# Finding the biaxial strain in the (0001) plane at which Zn4CdSeS4 (R3m) reaches a wanted density

For Zn4CdSeS4 (R3m), we ask which biaxial strain in the (0001) plane gives a density of 4.470 g/cm³, with a tolerance of 0.006 g/cm³, and answer it with Stillinger-Weber runs in LAMMPS. Runs can be performed at -0.75, 0, +0.75 and +1.5 %, but not at any intermediate setting.

We start at 0 %, which gives 4.512 g/cm³. Given that stretching a crystal usually lowers its density, we step from a result that is too high to +0.75 %. There we find 4.473 g/cm³. That result meets the target of 4.470 g/cm³ within the tolerance, and we stop after two runs.